Among 11 films with (100) faces that contain oxygen, the one with an electron affinity of 3.910 eV, within 0.200 eV, was sought. The electron affinity was calculated for one candidate at a time at the PBE level with SIESTA 5.4.2. The crystal structures had been relaxed beforehand with PBEsol. The band gap of each candidate, as known from earlier calculations, is listed in the following table.

| candidate | crystal structure | film | band gap (eV) |
|---|---|---|---|
| TaNbO5(100) | Pmn2_1 | 9.6 Å | 2.03 |
| LaClO(100) | P4/nmm | 8.1 Å | 4.35 |
| TiWO5(100) | Pmn2_1 | 5.7 Å | 1.60 |
| Ag2GeO3(100) | Pmmn | 6.1 Å | 0.22 |
| SiGeO4(100) | P-42_1m | 8.6 Å | 2.89 |
| YNbO4(100) | P2_1 | 15.3 Å | 2.63 |
| SrLaGaO4(100) | I4mm | 3.8 Å | 3.03 |
| GeSnO4(100) | Pmn2_1 | 6.1 Å | 1.29 |
| MgZn4O5(100) | I-4 | 7.2 Å | 1.38 |
| Sr2ZrTiO6(100) | I4/m | 11.2 Å | 3.02 |
| SrHfO3(100) | I4/mcm | 11.4 Å | 4.10 |

The choice of the next candidate was based on earlier results for films with (100) faces that contain oxygen, according to which a larger band gap is mostly accompanied by a smaller electron affinity.

Initially, SrHfO3(100) was calculated, and its electron affinity was found to be 1.596 eV.

Since the value fell short of the target, YNbO4(100), with a smaller band gap of 2.63 eV, was calculated next, yielding 3.949 eV.

Since this result lies within the tolerance, the search was concluded with this crystal.